Exercise: screening crystals of space group I-42d for a chosen formation energy

Among 10 crystals of space group I-42d, which one has a formation energy of -0.2615 eV/atom, within 0.0200 eV/atom? I find out with HSE06 calculations in the unnamed code, one crystal at a time. Before starting, I list the mean nearest-neighbour distance of the candidates, which earlier calculations have already provided.

```
candidate,mean nearest-neighbour distance (Å)
SiSn3,2.828
GeSn3,2.888
InSn3,3.007
ZnSiP2,2.285
ZnSnP2,2.428
CuSiP2,2.261
SiSnP2,2.400
SnPb3,3.115
Sn3Pb,3.035
ZnSnSb2,2.703
```

Earlier results for crystals of space group I-42d show that those with a larger mean nearest-neighbour distance mostly have a higher formation energy. I use this to choose the next candidate. For Sn3Pb, the first candidate, I get a formation energy of 0.1221 eV/atom. Since the value is too high, I move to ZnSnP2, whose mean nearest-neighbour distance is smaller at 2.428 Å. The result is -0.2635 eV/atom. That fits -0.2615 eV/atom within the tolerance, and the search ends after two runs.